Which of 10 crystals of space group I-4m2 has an effective electron mass of 0.285 mₑ, within 0.020 mₑ? Calculations with LDA in SIESTA 5.4.2 answer this, one candidate at a time. Before these calculations were made, the structures had been relaxed with a different method, PBEsol. The table below gives the minimum direct gap of every candidate, taken from earlier calculations.

| candidate | minimum direct gap (eV) |
|---|---|
| ZrHfGe2O8 | 4.10 |
| Al2InSb3 | 0.70 |
| Al2InN3 | 1.94 |
| Ga5SbP4 | 0.72 |
| ScAl2N3 | 2.37 |
| SnSiO4 | 2.53 |
| Al3Ga2As4P | 1.17 |
| Mg4CdO5 | 1.84 |
| Al3Ga2As4N | 0.39 |
| Al2InAs2P | 1.20 |

For crystals of space group I-4m2, earlier results suggest a simple guide: a larger minimum direct gap usually comes with a larger effective electron mass. The choice of candidates follows this rule.

Taking Al2InAs2P as the first candidate, we obtain an effective electron mass of 0.106 mₑ. To raise the result, a crystal with a larger minimum direct gap is chosen, namely ScAl2N3 at 2.37 eV, and it yields 0.463 mₑ. On a linear estimate from the last two results, the target corresponds to a minimum direct gap of roughly 1.79 eV. The closest remaining candidate is Mg4CdO5, at 1.84 eV, which yields 0.333 mₑ. With the value of 0.333 mₑ for Mg4CdO5 as the nearest result, the search has reached its end. What has been computed so far, read together with the rule that shaped the search, requires a minimum direct gap between 1.20 eV and 1.84 eV. Among the candidates still untried, none has a minimum direct gap in that range.